We have 12 crystals that contain tin and want one with an effective electron mass of 0.686 mₑ, give or take 0.020 mₑ. Each candidate gets its own PBE calculation in GPAW 26.7.0. The structures come from an earlier relaxation with PBEsol. Earlier calculations already give the band gap of each candidate, listed below.

```json
[
  {"candidate": "Ge2SnTe2Se (P3m1)", "band gap (eV)": 0.37},
  {"candidate": "HfSi2SnO8 (I-4m2)", "band gap (eV)": 2.98},
  {"candidate": "ZrHfSn2Se8 (C2)", "band gap (eV)": 0.82},
  {"candidate": "SnTeO4 (Pnma)", "band gap (eV)": 1.55},
  {"candidate": "SiGeSn2O8 (Pmmm)", "band gap (eV)": 1.11},
  {"candidate": "CdSnO3 (R-3)", "band gap (eV)": 1.16},
  {"candidate": "HfGeSn2O8 (Pm)", "band gap (eV)": 1.74},
  {"candidate": "Mg3CdSiSnO8 (R3m)", "band gap (eV)": 1.95},
  {"candidate": "ZnSnO3 (C2/m)", "band gap (eV)": 0.71},
  {"candidate": "Cs6ZnSnSe6 (Cm)", "band gap (eV)": 1.56},
  {"candidate": "Zn3CdSiSnO8 (R3m)", "band gap (eV)": 1.16},
  {"candidate": "Sn3PbF8 (Pm-3m)", "band gap (eV)": 3.22}
]
```

For crystals that contain tin, earlier results link the two properties: where the band gap is larger, the effective electron mass is mostly larger too. That pattern steers the search. Ge2SnTe2Se goes first, with an effective electron mass of 0.211 mₑ. To raise the value, we try Mg3CdSiSnO8, with a band gap of 1.95 eV, which is larger. It returns 0.300 mₑ. Too low. We turn to Sn3PbF8, whose band gap is larger at 3.22 eV, and obtain 0.674 mₑ. That matches the target of 0.686 mₑ, and the search ends after three runs.